We searched for the pressure that brings the density of AlGa2In3N6 (Cm) to 6.50 g/cm³ within 0.02 g/cm³, using PBE in VASP 6.6.1. No setting other than 0, 4, 8 and 12 GPa can be run.

The run at 4 GPa comes first and gives 6.20 g/cm³. With the value too low and given that pressure raises the density, the search continues at 12 GPa: 6.49 g/cm³. The target, 6.50 g/cm³, is met within tolerance, and the search ends.